# Longitudinal speed of sound of GaP (zinc blende) as a function of share of P replaced by As

For GaP (zinc blende), we look for the share of P replaced by As at which the longitudinal speed of sound equals 5.8 km/s within a tolerance of 0.1 km/s. The answer is found by running PBEsol calculations in VASP 6.6.1 at several settings. Because runs are possible only at 0, 25, 50, 75 and 100 %, any setting outside this list lies beyond what the data set can address.

Starting at 100 %, the value obtained is 4.9 km/s.

The search began at one end of the settings, where the result turned out too low. Only one direction was left open after that, and the following run, at 75 %, gave 5.2 km/s.

A straight line through the last two runs reaches the target at about 25 %. The nearest available setting is 25 %, and the run there gives 5.8 km/s.

With this the search was complete, since the result is within the tolerance.